In-plane stress of TaCrP8 (C2) as a function of biaxial strain in the (001) plane: locating a target value

For TaCrP8 (C2), the biaxial strain in the (001) plane is sought at which the in-plane stress equals -3.993 GPa within 0.700 GPa. The search uses PBEsol as implemented in VASP 6.6.1. The available runs are restricted to -2, -1, +1 and +2 %.

The first run, at +2 %, gives 6.747 GPa. It is known that more stretching needs more tensile stress. With the present value too high, the search therefore moves to +1 %, which returns 3.541 GPa. On a linear estimate from the two most recent runs, the target lies near -1.3 %. A run at -1 %, the nearest available setting, gives -3.934 GPa. This falls within tolerance, so the search is complete after three runs.